Here the search runs over crystals, not settings: 15 crystals of three elements, each calculated in turn with PET-OMat-S in UPET 0.3.1, until one has a volume per atom of 9.82 Å³ within 0.80 Å³.

For guidance we use the mean atomic mass, which is known for all candidates:

```
candidate	structure	mean atomic mass (u)
Fe3Co5B4	Amm2	42.1
Nb3Co12W	P4/mmm	73.1
TlBiTe2	R-3m	167.1
NaNbN2	R-3m	36.0
MnGaPt	half-Heusler	106.6
Al3InN4	I4/mmm	31.5
Cr3Mo3Si2	R32	62.5
LiIn2H6	P321	27.0
Si4Ge5Pb	I-4m2	68.3
RbMgF3	P6_3/mmc	33.4
Re2MoO9	P4/mmm	51.0
TiAlCu	I4mm	46.1
GePb3S4	P4/mmm	102.8
LaTiPb4	P6/mmm	169.3
ZnCd5Se6	P3m1	91.8
```

Earlier results for crystals of three elements show that those with a higher mean atomic mass mostly have a larger volume per atom. We use this to guide the choice.

Candidate one is NaNbN2, and its volume per atom is 12.27 Å³. That is too high, so the next crystal should have a lower mean atomic mass: Al3InN4, with 31.5 u. It gives 9.71 Å³. That matches 9.82 Å³ closely enough, and we have found our crystal.